**Locating a chosen maximum zone-centre phonon frequency without LO shift among crystals of two elements**

Which of 10 crystals of two elements reaches a maximum zone-centre phonon frequency without LO shift of 500.5 cm⁻¹, within 20.0 cm⁻¹? We answer by computing candidates in turn with PET-MAD-S 1.6 in UPET. For each candidate, the mean nearest-neighbour distance is known from previous calculations. These values are shown below.

```
candidate            mean nearest-neighbour distance (Å)
Si3Ge (Pmc2_1)                                    2.3656
Ge3Sb4 (P31c)                                     2.6691
AlSb (zinc blende)                                2.6776
Mo3N2 (R-3m)                                      2.1437
RuB2 (Pmmn)                                       1.9379
ScAl2 (cubic Laves)                               2.8167
TiSi (Pnma)                                       2.4724
NbGa3 (I4/mmm)                                    2.6819
TiO2 (rutile)                                     1.9469
Li3Mg (Fm-3m)                                     3.0074
```

The choice of candidates follows a trend in earlier results for crystals of two elements. There, a larger mean nearest-neighbour distance mostly comes with a lower maximum zone-centre phonon frequency without LO shift.

We compute TiO2 first and obtain 783.1 cm⁻¹. This exceeds the target. The next candidate has a larger mean nearest-neighbour distance. We choose TiSi, with 2.4724 Å, which yields 447.8 cm⁻¹. We draw a straight line through the last two results. It places the target near a mean nearest-neighbour distance of 2.3898 Å. The nearest remaining candidate, Si3Ge at 2.3656 Å, gives 488.4 cm⁻¹. This crystal is therefore the one sought, and the search ends.